### Which of the crystals of space group P4/nmm that contain phosphorus has the desired lattice parameter a

This section searches 9 crystals of space group P4/nmm that contain phosphorus for one with a lattice parameter a of 3.7573 Å, to within 0.0300 Å. Candidates are calculated one at a time with SevenNet-0 in SevenNet. The following table gives the mean atomic mass of each candidate, which is known beforehand.

```json
[
  {"candidate": "YPt2SnP", "mean atomic mass (u)": 125.75},
  {"candidate": "ZrPtP2", "mean atomic mass (u)": 87.06},
  {"candidate": "YAlPt2P", "mean atomic mass (u)": 107.40},
  {"candidate": "KMnP", "mean atomic mass (u)": 41.67},
  {"candidate": "ZrCoP2", "mean atomic mass (u)": 53.03},
  {"candidate": "Sb2POF", "mean atomic mass (u)": 61.90},
  {"candidate": "La2PN", "mean atomic mass (u)": 80.70},
  {"candidate": "BaCdPF", "mean atomic mass (u)": 74.93},
  {"candidate": "BaZnPF", "mean atomic mass (u)": 63.17}
]
```

For crystals of space group P4/nmm that contain phosphorus, it is known from earlier results that the mean atomic mass and the lattice parameter a mostly rise together: those with a higher mean atomic mass tend to have a larger lattice parameter a. This served as a guide in choosing.

Starting with YPt2SnP, the calculated lattice parameter a is 4.4443 Å. This is too high, so a crystal with a lower mean atomic mass is tried next: BaCdPF, whose mean atomic mass is 74.93 u. It gives 4.3819 Å. The value exceeds the target, and the search therefore moves to a lower mean atomic mass. For ZrCoP2, with a mean atomic mass of 53.03 u, the result is 3.6096 Å. The last two results define a straight line that reaches the target at a mean atomic mass of about 57.22 u. Of the candidates not yet calculated, Sb2POF (61.90 u) is closest, and its result is 3.8232 Å. After four runs, the search stops here. The mean atomic mass of the wanted crystal should lie between 53.03 u and 61.90 u, as follows from the results gathered so far and from the rule used to guide the search. No untried candidate has a mean atomic mass in this range, and the nearest value found was 3.8232 Å for Sb2POF.